### Log: maximum atomic spin moment of Fe7Pt (Cmmm) as a function of biaxial strain in the (010) plane

Target for Fe7Pt (Cmmm): a maximum atomic spin moment of 2.60 μB, within 0.01 μB. I change the biaxial strain in the (010) plane and calculate each setting with PBEsol in GPAW. The settings open to me are -2, -1, 0, +1 and +2 %, and nothing else.

At 0 % the result is 2.56 μB.

The value is below the target. To find out which way to move, I ran −1 %, which gives 2.53 μB.

The last two runs, joined by a straight line, point to about +1.3 %. The closest I can take is +1 %, which gives 2.58 μB.

By a straight line through the last two results, the target lies at about +1.8 %. I ran the nearest setting, +2 %, and got 2.60 μB.

Close enough to 2.60 μB. Search done.